**Searching over pressure for a target density in ReMoS4 (P-6m2)**

Using PBE+D3(BJ) in VASP 6.6.1, I searched for the pressure that brings the density of ReMoS4 (P-6m2) to 6.739 g/cm³, within 0.010 g/cm³. The available settings are 0, 0.5, 1, 1.5 and 2 GPa. No runs are possible between or beyond these values.

I started at 0 GPa, which gave 6.673 g/cm³.

The current value is too low. Pressure raises the density, so I chose 0.5 GPa as the next setting. It gave 6.741 g/cm³. Since this lies within the tolerance, no further runs were needed. The search took two runs in total.